Here 8 crystals of space group P-6m2 are searched for a maximum atomic spin moment of 2.42 μB, within 0.10 μB. PBE runs in CP2K take them one after another. The crystal structures were relaxed beforehand with PBEsol.

Earlier calculations give the density of states near the Fermi level of each candidate:

| candidate | DOS within 0.2 eV of the Fermi level (states/eV per atom) |
|---|---|
| Nb4CrN5 | 0.288 |
| MnGa2SiO6 | 0.134 |
| Co2NiIr | 1.156 |
| MnGa2PbO6 | 0.141 |
| MnMoCN | 0.650 |
| MnGa2SnO6 | 0.215 |
| MnGa2GeO6 | 0.101 |
| CrWN2 | 0.743 |

For crystals of space group P-6m2, a higher density of states near the Fermi level has mostly come with a smaller maximum atomic spin moment in earlier results, and the choice uses this.

1. MnGa2SnO6 comes first, with a maximum atomic spin moment of 3.84 μB.
2. Too high. A crystal with a higher density of states near the Fermi level comes next: MnMoCN, at 0.650 states/eV per atom. It gives 2.39 μB.

With this result, the crystal sought is identified.